## Search of crystals of space group P-3m1 for a set value of density

The aim is to find which of 16 crystals of space group P-3m1 has a density of 3.451 g/cm³, to within 0.400 g/cm³. The density is calculated with PBE in VASP, one candidate at a time.

The mean atomic mass of each candidate is already known and is listed below.

| candidate | mean atomic mass (u) |
|---|---|
| Zn3S5 | 45 |
| Si3Sb2 | 66 |
| Zr5Hf2B | 103 |
| Na2Se3 | 57 |
| YTaP2 | 83 |
| K2PtO2 | 61 |
| Hf36N | 174 |
| Sn2C | 83 |
| RbNbP2 | 60 |
| Al2Cu3 | 49 |
| Hf4N2O | 108 |
| InBiSe4 | 107 |
| Al2C3 | 18 |
| Cd3Se2 | 99 |
| As3Te2 | 96 |
| Rh2Ir | 133 |

Earlier results for crystals of space group P-3m1 show that those with a higher mean atomic mass mostly have a higher density. This trend, which holds for crystals of space group P-3m1, guides the choice of candidates.

1. Beginning with Zr5Hf2B, the result is 7.978 g/cm³.
2. The value is too high. A crystal with a lower mean atomic mass is taken next, Na2Se3 (57 u), and gives 3.302 g/cm³.

The crystal sought has therefore been found, after two runs.